### Search among crystals of space group P3m1 that contain nitrogen for a set elastic constant C13

Which of these 13 crystals of space group P3m1 that contain nitrogen has an elastic constant C13 of 163 GPa, within 4 GPa? We calculate the elastic constant C13 one candidate at a time, using PET-MAD-S 1.6 in UPET.

From earlier calculations, the formation energy of every candidate is known. It is listed below.

```
candidate	formation energy (eV/atom)
HfTiCN	-1.3619
YGa2InN4	-0.6567
ScAlIn4As4N2	-0.3743
GaInN2	-0.3203
Ga2InAsN2	-0.1603
ZrNbCN	-1.2374
HfTiVN3	-1.7028
TiWN	-0.8577
Al4PN3	-1.1819
InTlN2	0.3592
HfNbCN	-1.2535
YGa5N6	-0.7403
TiNbCN	-0.9140
```

Earlier results for crystals of space group P3m1 that contain nitrogen show that a higher formation energy mostly goes with a lower elastic constant C13. This guides the choice. Start: YGa2InN4, with an elastic constant C13 of 95 GPa. The result is below target. We move to a lower formation energy and pick HfTiVN3 (−1.7028 eV/atom). Result: 166 GPa. This crystal fits the target 163 GPa. The search ends here, after two runs.